### Worked example: choosing from crystals of space group Cmcm by band gap

Here we search 11 crystals of space group Cmcm for a band gap of 2.29 eV, allowing 0.30 eV either way. Every calculation is an LAK run in VASP, made for one candidate before moving on. Before these calculations were made, each structure was relaxed using PBE.

We start from the following table, which gives the known mean atomic mass of each candidate.

| candidate | mean atomic mass (u) |
|---|---|
| LiBF4 | 15.62 |
| MgSn2O5 | 42.71 |
| TiFe2O5 | 29.94 |
| NaBF4 | 18.30 |
| ZrCu | 77.39 |
| CuAgS | 67.83 |
| SrCaTi2O6 | 31.94 |
| MgZr2O5 | 35.84 |
| NiAgAu2Sn2 | 132.99 |
| MgTi2O5 | 25.00 |
| CuBF4 | 25.06 |

Previous results for crystals of space group Cmcm suggest that a higher mean atomic mass generally accompanies a smaller band gap. The choice of candidate is guided by this.

1. For the first candidate, CuAgS, we obtain a band gap of 0.57 eV.
2. That is too low, so we turn to a crystal with a lower mean atomic mass: MgSn2O5, whose mean atomic mass is 42.71 u. It gives 2.52 eV.

That matches the target of 2.29 eV, so this crystal is the one sought.